We want the surface energy of MoSi2C3 (Imm2) to come to 1.718 J/m², give or take 0.001 J/m², by changing the thickness of a film with (010) faces. Each run is a calculation with SevenNet-l3i5 in SevenNet 0.13.0. Only the following settings are available for runs: 4.8, 9.6, 14.4 and 19.2 Å.

The first run, at 19.2 Å, gives 1.715 J/m². An initial calculation at the limit of the range gave a value below the target. Only settings in one direction are therefore left, and 14.4 Å follows with 1.718 J/m². That is within the tolerance, and the search is complete.